The search concerns which of 11 crystals that contain indium has an effective hole mass of 0.43 mₑ to within 0.03 mₑ. Candidates are evaluated one by one using PBEsol in Quantum ESPRESSO. Earlier calculations provide the minimum direct gap of every candidate, and these values are collected below.

| candidate | structure | minimum direct gap (eV) |
|---|---|---|
| Sc3GaIn2N6 | Cm | 1.66 |
| YGa2InN4 | P-42m | 1.34 |
| YAl2In2N5 | I-4m2 | 1.02 |
| Al2GaIn2N5 | R3m | 0.71 |
| YAlInN3 | C2/m | 1.84 |
| AlInAsP | Pmm2 | 1.02 |
| ScInN2 | Cmmm | 1.20 |
| Y5InN6 | C2/m | 1.06 |
| Al4In3As4P3 | R3m | 0.77 |
| Y4ScInN6 | P-6m2 | 0.88 |
| Ga2InN3 | R3 | 0.81 |

Candidates are selected on the basis that, for crystals that contain indium, earlier results mostly link a larger minimum direct gap with a larger effective hole mass.

A value of 1.62 mₑ is obtained for YGa2InN4, the first candidate. Since this result is too high, a crystal with a smaller minimum direct gap is selected next: Al2GaIn2N5, with 0.71 eV, which gives 0.43 mₑ. This crystal is therefore the one sought, and the search was ended after two runs.